Which strain along [0001] under uniaxial stress gives PtSe2 (CdI2 type) a transverse strain of -0.19 %, within 0.03 %? Calculations with LDA, carried out in GPAW 26.7.0, settle this. Runs can be carried out at -2, -1, +1 and +2 %, and at no other setting.

Starting at -1 %, the calculation returns 0.18 %.

Because a crystal that is stretched in one direction usually shrinks across it, the search can respond to a value that is too high in a definite way. It continues with +1 %. That run gives -0.17 %.

At +1 %, the value of -0.17 % lies close enough to -0.19 %. The search is complete after two runs.